# Reaching a set volume per atom in AlGaIn2N4 (P3m1) by changing the pressure

Target: a volume per atom of 12.65 Å³ for AlGaIn2N4 (P3m1), with a tolerance of 0.05 Å³. We vary the pressure and calculate each case with PBE in ABINIT. Any run has to use one of 0, 3, 6, 9 and 12 GPa. Settings in between are not available.

The first calculation is at 6 GPa, and it gives 13.07 Å³.

So far the result is too high. The physics helps here: pressure lowers the volume per atom. Following that, we run 12 GPa and obtain 12.65 Å³.

That is inside the tolerance. No further runs are needed.